The task is to pick out, from 10 crystals that contain antimony, a crystal whose bulk modulus is 13.1 GPa within 1.0 GPa. Each candidate is calculated in turn with r2SCAN+D3(BJ), using VASP. We already have the volume per atom of each candidate from earlier calculations. I have listed them here:

```
candidate  structure  volume per atom (Å³)
In3Sb2P         Imm2                  31.3
AlSb            Pa-3                  26.6
Sb2Te2Se3       C2/m                  32.7
Al4Sb3P        P-43m                  26.6
SnSb7            R3m                  30.2
Ga2SbAs        P-4m2                  25.4
In3SbAsP        Imm2                  29.2
Sb2Te2Se          Cm                  31.0
Al4Sb3As       P-43m                  27.4
SnSb       rock salt                  28.3
```

Among crystals that contain antimony, a larger volume per atom has mostly gone with a lower bulk modulus in earlier results. That helped decide which candidate to try.

Starting with Sb2Te2Se, the result was 30.2 GPa. That is too high, so the next candidate has a larger volume per atom: Sb2Te2Se3, with 32.7 Å³. It gave 13.5 GPa. That matches the target of 13.1 GPa within the tolerance, so this is the crystal I was looking for. It took two runs to find it.